Out of 10 crystals that contain nitrogen, one with a band gap of 4.8 eV is wanted, within 0.2 eV. The band gap of each candidate is calculated separately, with HSE06 in the unnamed plane-wave code. Structural relaxation was done in advance with r2SCAN+rVV10, and these calculations start from the relaxed structures.

For each candidate, the mean atomic mass is already known and is given in the following table.

\begin{tabular}{lr}
\hline
candidate & mean atomic mass (u) \\
\hline
NaCNO (Cm) & 16.25 \\
BN (Fmm2) & 12.41 \\
AgCNO (Cm) & 37.47 \\
In2BrN (P-6m2) & 80.89 \\
PdN2O6 (P2\_1/c) & 25.60 \\
Al3B5P2N6 (P3m1) & 17.56 \\
Al3GaSbN3 (P3m1) & 39.31 \\
Al2IN (P-6m2) & 48.72 \\
BN (wurtzite) & 12.41 \\
Ga3B5P2N6 (P3m1) & 25.58 \\
\hline
\end{tabular}

In earlier results for crystals that contain nitrogen, the mean atomic mass and the band gap mostly move in opposite directions, so that a higher mean atomic mass tends to mean a smaller band gap. The candidates are picked with this in mind.

The search begins with Al2IN. Its band gap is 0.0 eV. The result is below the target. We therefore move to a crystal with a lower mean atomic mass, namely BN (Fmm2) (12.41 u), which gives 4.7 eV. The result lies within the tolerance, which makes this the crystal the search set out to find.